Among 8 crystals that contain silicon, we look for one with a shear modulus of 7 GPa within 1 GPa. The shear modulus is calculated for one candidate at a time with rev-vdW-DF2 in Quantum ESPRESSO.

Previous calculations give the volume per atom of all candidates. They are shown in the following table.

```
candidate  structure  volume per atom (Å³)
AlSiTe          R-3m                27.312
SiSe2      CdI2 type                21.793
AlSiPS          P3m1                21.342
AlSiSe          R-3m                23.682
SiH            P-3m1                16.297
SiBiTe3        P-31m                33.611
SiS2            Ibam                24.290
Si3SnO6           R3                13.210
```

We rely on a trend found in earlier results for crystals that contain silicon. A larger volume per atom there mostly comes with a lower shear modulus. This trend informs which candidate to try.

Starting with SiH, the result is 19 GPa. The value lies above the target. The next choice is SiS2, with a larger volume per atom of 24.290 Å³. It gives 7 GPa. This crystal is the one that was sought. Its value matches the target of 7 GPa within the tolerance.